The question is at which pressure the mean nearest-neighbour distance of BaCaSeO (P4/mmm) reaches 2.79 Å, to within 0.01 Å. We answer it by calculation with CHGNet 0.3.0 in the chgnet package. It is worth stating the constraint explicitly: the only settings available for runs are 0, 1.5, 3 and 4.5 GPa.

At 0 GPa, the starting point, the result is 2.86 Å.

The value so far is too high. Since pressure usually brings the atoms closer together, the next setting should lie on the side this indicates, and so we take 3 GPa, which gives 2.81 Å.

A straight line through the last two runs reaches the target at about 4.2 GPa. The nearest available setting is 4.5 GPa, and it gives 2.79 Å.

That meets the tolerance, and we can stop after three runs.